The goal is to find, among 13 crystals that contain lead, one with a minimum direct gap of 2.17 eV to within 0.07 eV. We compute the minimum direct gap candidate by candidate, using AM05 in Quantum ESPRESSO 7.5. Before any of these calculations, the crystal structures had been relaxed with PBE, which is another method.

Already known for each candidate is its mean atomic mass, shown below.

| candidate | mean atomic mass (u) |
|---|---|
| Pb4TeSe2S (R3m) | 143 |
| CsPbCl3 (cubic perovskite) | 89 |
| BaSn2PbO6 (P4/mmm) | 68 |
| La2GePbO6 (I4/m) | 65 |
| TiSnPb2O6 (P4/mmm) | 68 |
| ZrTiPb2O6 (Pmm2) | 65 |
| TiSnPb2O6 (Pmm2) | 68 |
| Pb4TeSe2S (Pm) | 143 |
| CsPbF3 (cubic perovskite) | 79 |
| CsPbI3 (cubic perovskite) | 144 |
| ScNbPb2O6 (Pmm2) | 65 |
| PbSe (rock salt) | 143 |
| La2SnPbO6 (I4/m) | 70 |

So for crystals that contain lead, earlier results say the mean atomic mass and the minimum direct gap mostly move in opposite directions. A higher mean atomic mass tends to mean a smaller minimum direct gap, and we pick on that basis.

First up is Pb4TeSe2S (Pm), at 1.09 eV.

This undershoots. The search turns to CsPbCl3, whose mean atomic mass is lower at 89 u. The result is 2.15 eV.

Here we have it: this crystal is the one we wanted.